Calculations with PBEsol in GPAW are used to determine the biaxial strain in the (0001) plane at which V2C (CdI2 type) has a minimum optical phonon frequency of 216.9 cm⁻¹, to within 0.8 cm⁻¹. Calculations are available only at the following settings: 0, +0.75, +1.5 and +2.25 %.

A first calculation at 0 % gives a value of 221.5 cm⁻¹.

With the extreme setting already giving too high a value, the search can only proceed in one direction. The next run therefore uses +0.75 %, and the value it gives is 218.5 cm⁻¹.

Fitting a straight line to the last two results gives an estimate of about +1.15 %. The nearest available choice is +1.5 %, where the calculation returns 214.6 cm⁻¹.

Between the adjacent settings +0.75 % and +1.5 %, the results enclose the target of 216.9 cm⁻¹, but each lies outside the tolerance, so no setting qualifies. The closest result, 218.5 cm⁻¹, comes from +0.75 %. A linear estimate puts the crossing at about +1.06 %.